Selecting from crystals that contain gallium by bulk modulus

Which of 8 crystals that contain gallium has a bulk modulus of 76.42 GPa, within 0.40 GPa? The bulk modulus is calculated with HSEsol in the unnamed plane-wave code, one candidate at a time.

Known values of volume per atom from earlier calculations:

```
candidate,structure,volume per atom (Å³)
GaCuSeS,Cc,19.8
HfZn3Al2Ga,C2/m,17.7
HfZn3Ga3,R-3m,17.6
Ga2Cu2SeS3,C2,19.0
ZnGa2CdCu2S6,P1,19.4
HfZn3AlGa2,C2/m,17.6
Ga2Cu2Se3S,C2,20.6
ZnGaCuS3,Cm,18.7
```

For crystals that contain gallium, earlier results link a larger volume per atom to lower values of bulk modulus in most cases, which guides the choice of candidate. The first candidate is HfZn3Ga3, with a bulk modulus of 89.70 GPa. The value is too high, so Ga2Cu2Se3S is tried next for its larger volume per atom of 20.6 Å³. It gives 76.70 GPa. Being close enough to 76.42 GPa, this crystal ends the search.